At what biaxial strain in the (0001) plane does the density of HfN (NiAs type) reach 13.308 g/cm³, within 0.060 g/cm³? Calculations with PBEsol in GPAW answer this question. Only the settings -3, -1.5, 0, +1.5 and +3 % can be computed.

We begin at 0 %. The result is 13.945 g/cm³.

At this stage the value is too high. Because stretching a crystal usually lowers its density, the search moves to +1.5 %. The result is 13.625 g/cm³.

The last two runs define a straight line. It meets the target at roughly +3.0 %, so the next run is at +3 %. The value is 13.313 g/cm³.

This lies within the tolerance. The search ends here.